Search over biaxial strain in the (010) plane for the strain normal to the plane of ScVGe4 (F222)

This search looks for the biaxial strain in the (010) plane at which the strain normal to the plane of ScVGe4 (F222) comes to -0.27 %, to within 0.05 %. PET-OMat-S calculations, run in UPET 0.3.1. We can compute at -1, -0.5, +0.5 and +1 %, and at no setting in between.

Run 1: -0.5 %, result 0.25 %.

Current result: too high. Because a crystal that is stretched in a plane usually gets thinner across it, +1 % is the setting to try next. The run gives -0.48 %.

Straight-line estimate: +0.57 %. Next run at +0.5 %, the nearest available, returns -0.24 %.

Close enough to the target of -0.27 %. Search finished.